# LiBO2 (I-42d): finding the biaxial strain in the (001) plane that gives the wanted longitudinal speed of sound

At what biaxial strain in the (001) plane does the longitudinal speed of sound of LiBO2 (I-42d) come to 10.553 km/s within 0.010 km/s? I determined this with PBEsol calculations in Quantum ESPRESSO. The available runs cover -0.75, 0, +0.75 and +1.5 % and nothing in between.

At +1.5 % the result is 10.328 km/s. My first run used a setting at one end of the available range, and the value came out too low. That left only the settings on one side. I ran 0 % next, and it gave 10.477 km/s. Drawing a straight line through the last two results puts the target at about -0.77 %. At -0.75 %, the nearest setting I can use, the result is 10.555 km/s. This lies close enough to the target of 10.553 km/s, and I stopped after three runs.